**Which biaxial strain in the (001) plane gives the volume per atom we want for NiPtGe2 (Pmc2_1)**

The question for this entry: at which biaxial strain in the (001) plane does the volume per atom of NiPtGe2 (Pmc2_1) reach 15.35 Å³, within 0.02 Å³? We answer it with PBEsol calculations in CP2K. Runs are possible only at 0, +1.2, +2.4 and +3.6 %.

Starting point: 0 %, which gives 15.03 Å³. Our last value was too low, and since stretching a crystal usually gives it more volume, we know where to look next. The run at +1.2 % gives 15.21 Å³. From the last two runs, a straight line predicts the target at roughly +2.1 %. The nearest setting on offer is +2.4 %. It yields 15.35 Å³. That meets the target of 15.35 Å³ within the tolerance, so no further runs are needed.